Objective: find the pressure at which the lattice parameter c of Si3Ge5 (P3m1) reaches 12.841 Å within 0.005 Å. Each run is a PBEsol calculation in VASP. Runs are available only at the following settings: 0, 0.5, 1, 1.5 and 2 GPa.

First run: setting 0 GPa, result 12.908 Å. The current result is too high. It is known that pressure usually shortens the lattice parameters. Accordingly, 1 GPa is chosen next. Result: 12.854 Å. Moving further in the same direction, to 1.5 GPa, gives 12.829 Å. Result of the search: no suitable setting. The target value 12.841 Å lies between the results for the neighbouring settings 1 GPa and 1.5 GPa. Of these, 1.5 GPa is closer, at 12.829 Å. Interpolating linearly between them places the target near 1.26 GPa.